Selecting from crystals that contain zinc by band gap

Which of 8 crystals that contain zinc has a band gap of 1.703 eV, within 0.060 eV? We answer this one candidate at a time. Each calculation uses WC in Quantum ESPRESSO. The mean atomic mass is known for all candidates. The table gives it.

| candidate | structure | mean atomic mass (u) |
|---|---|---|
| MgZnHgS3 | P3m1 | 64 |
| MgZnO2 | P3m1 | 30 |
| Zn3TeS2 | P3m1 | 65 |
| HgZnTe2 | P3m1 | 130 |
| TiZn | CsCl type | 57 |
| ZnHg3Te4 | P-43m | 147 |
| MgZn3Se4 | P-43m | 67 |
| ZnTe | rock salt | 96 |

Among crystals that contain zinc, a higher mean atomic mass mostly goes with a smaller band gap. Earlier results show this. We use it to pick the next candidate.

The first calculation is for Zn3TeS2. It yields 0.241 eV.

This is too low. So a crystal with a lower mean atomic mass comes next. That is MgZnO2, with a mean atomic mass of 30 u. It gives 1.674 eV.

The result meets 1.703 eV. So this crystal is the answer.